**Search over pressure for the lattice parameter a of Ta5NbN6 (Cm)**

At which pressure does the lattice parameter a of Ta5NbN6 (Cm) reach 10.2062 Å, within 0.0100 Å? Calculations with PET-MAD-S 1.6 in UPET 0.3.1 answer this. The available settings are limited to 0, 5, 10 and 20 GPa.

The run at 0 GPa comes first and gives 10.4416 Å. So far the value was too high. The next setting, 5 GPa, lies on the side indicated by the fact that pressure usually shortens the lattice parameters. Its result was 10.3777 Å. A linear estimate points to roughly 18.4 GPa, so the next run is at the nearest setting, 20 GPa. It gives 10.2098 Å. The target of 10.2062 Å is met within the tolerance, and the search is complete.